## Screening crystals of space group P-4m2 for a chosen maximum zone-centre phonon frequency without LO shift

Our goal is to find, among 10 crystals of space group P-4m2, a crystal with a maximum zone-centre phonon frequency without LO shift of 260.1 cm⁻¹, to within 10.0 cm⁻¹. The maximum zone-centre phonon frequency without LO shift is calculated with MACE-MPA-0 in MACE 0.3.16, one candidate at a time. From earlier calculations, we already know the mean nearest-neighbour distance of each candidate:

| candidate | mean nearest-neighbour distance (Å) |
|---|---|
| Pt2IN | 2.226 |
| TiCo3Pt3Mo | 2.645 |
| TiTa3Co8 | 2.504 |
| In3AgSe2N2 | 2.378 |
| ZrNbO4 | 2.070 |
| CdHgTeS | 2.685 |
| MgZn3O4 | 1.999 |
| Mg3Cu8Pd | 2.581 |
| GaInP2 | 2.475 |
| TiNbO4 | 1.970 |

Earlier results give a useful rule for crystals of space group P-4m2: where the mean nearest-neighbour distance is larger, the maximum zone-centre phonon frequency without LO shift is mostly lower. We let this guide the choice.

First up is TiTa3Co8, with a maximum zone-centre phonon frequency without LO shift of 348.7 cm⁻¹. The result exceeds the target, so a larger mean nearest-neighbour distance is needed. CdHgTeS has 2.685 Å and gives 233.5 cm⁻¹. The linear estimate from the last two results is a mean nearest-neighbour distance of about 2.643 Å. We take TiCo3Pt3Mo (2.645 Å), the closest one left, and get 247.8 cm⁻¹. This is below the target. The next crystal is Mg3Cu8Pd, whose mean nearest-neighbour distance of 2.581 Å is smaller. It gives 297.8 cm⁻¹. One thing to write down before we move on: this search finished without a hit. The rule we searched by and the numbers so far both point to a mean nearest-neighbour distance between 2.581 Å and 2.645 Å, yet none of the candidates left untried has one in that range. Of everything we ran, TiCo3Pt3Mo came closest, at 247.8 cm⁻¹.